We want the biaxial strain in the (11-20) plane at which MgZn3O4 (P3m1) has an in-plane stress of -4.0 GPa, to within 0.4 GPa, and we find it with PET-OMat-S calculations in UPET. Runs are possible at -2.4, -1.2, +1.2 and +2.4 %, and at no other settings.

At -1.2 %, the first calculation comes out at -2.1 GPa.

Physics gives a clear hint here, since more stretching needs more tensile stress. As the value so far is too high, the next step is -2.4 %, which yields -3.9 GPa.

This meets the target of -4.0 GPa within the tolerance, so no further runs are needed. In all, the search took two runs.